Target volume per atom of ReW3Se8 (P-6m2): determination of the required strain along [11-20] under uniaxial stress

For ReW3Se8 (P-6m2), the strain along [11-20] under uniaxial stress giving a volume per atom of 19.62 Å³ within 0.02 Å³ is located with PBE+D3(BJ) calculations in the unnamed plane-wave code. Runs are restricted to -1.6, -0.8, 0, +0.8 and +1.6 %, and no other settings can be used.

Starting at 0 %, the result is 19.71 Å³. It is known that stretching a crystal usually gives it more volume. With the current value too high, −1.6 % was therefore chosen next, and 19.49 Å³ was obtained. From a straight line through the last two results, the target is expected at about −0.65 %. The run at −0.8 %, the nearest possible, gives 19.61 Å³. This is within the tolerance, and the search ends.